Our aim was to tune the share of Ge replaced by Pb until the mean nearest-neighbour distance of HfFeGe (P-62m) came within 0.0070 Å of 2.5713 Å. All runs were done in SevenNet 0.13.0 with SevenNet-0. Only the settings 0, 33.3, 66.7 and 100 % were possible for the runs.

At 100 %, the result is 2.7451 Å.

The value from the first run, at the extreme setting, was too high. With only one direction left to go, we moved on to 33.3 %. This run gave 2.5687 Å. This meets the target of 2.5713 Å within the tolerance, which ends the search.